We look for the strain along [100] under uniaxial stress that brings the transverse strain of MgZnO2 (Cm) to -0.7 %, with a tolerance of 0.1 %. Each run uses rigid-ion Morse in LAMMPS. For this task, you pick your runs from -2, -1, +1 and +2 % and from nothing else.

A first calculation at -2 % gives 0.7 %. The current value is too high. From physics we know that a crystal that is stretched in one direction usually shrinks across it, so +1 % is the sensible next choice. It yields -0.4 %. A linear estimate from the last two runs points to about +1.8 %. You take the closest setting, +2 %, and get -0.7 %. The value is within the tolerance, and the search ends after three runs.

The following table gathers the runs described above, in the order in which they ran.

```
strain (%)  transverse strain (%)
-2                            0.7
1                            -0.4
2                            -0.7
```